At which biaxial strain in the (100) plane does BaCaMn2Bi4 (P4mm) have a density of 7.59 g/cm³, to within 0.02 g/cm³? Calculations with SevenNet-l3i5 in SevenNet 0.13.0 are used to answer this. At present, the calculations can be carried out at -2, -1, 0, +1 and +2 % only.

The search begins at -2 %, which gives 7.96 g/cm³. The value so far is too high. Because stretching a crystal usually lowers its density, the next run uses -1 %, which gives 7.86 g/cm³.

The linear estimate through the last two points is about +1.7 %. At +2 %, the nearest setting available, the result is 7.59 g/cm³. This lies within the tolerance, so the search ends here.